Aim: among 12 crystals that contain scandium, find one with a volume per atom of 10.3 Å³, within 0.4 Å³. Candidates are calculated one by one with PET-OMAD-S in UPET.

Already known for all candidates is the mean atomic mass:

\begin{tabular}{lr}
\hline
candidate & mean atomic mass (u) \\
\hline
Sc2HfN3 (Immm) & 52 \\
ScGaCu2 (Heusler) & 60 \\
YScBN3 (I4mm) & 31 \\
ScHf2N3 (Immm) & 74 \\
ScAlAs2 (R-3m) & 55 \\
ScAgSn (half-Heusler) & 91 \\
Sc2CuAg (P4/mmm) & 65 \\
Sc2AlN3 (C2/m) & 26 \\
Mg2ScCuS4 (Pmm2) & 36 \\
Sc2Nb2CuAu (Cm) & 89 \\
Y2Sc6AlInN10 (P1) & 36 \\
YSc3Al3N7 (R3m) & 29 \\
\hline
\end{tabular}

The choice is guided by earlier results for crystals that contain scandium: a higher mean atomic mass has mostly come with a larger volume per atom. First up is YScBN3, at 11.6 Å³. The result is too high. Next comes Sc2AlN3, whose mean atomic mass is lower (26 u). It gives 10.3 Å³. Sc2AlN3 meets the target with 10.3 Å³, after two runs.